At which biaxial strain in its plane does the film height of TaWTe4 (single layer) come to 3.641 Å, within 0.010 Å? This is determined by calculations with PET-OMat-S in UPET. Calculations are restricted to the settings -1.5, 0, +1.5 and +3 %.

At 0 %, the first calculation yields 3.791 Å. The result lies above the target. A second run at −1.5 % is made to find the direction and yields 3.850 Å. By a linear estimate the target lies at about +3.8 %. The nearest setting, +3 %, is run next and gives 3.635 Å. The search ends here, since the result is close enough to the target. Total: three runs.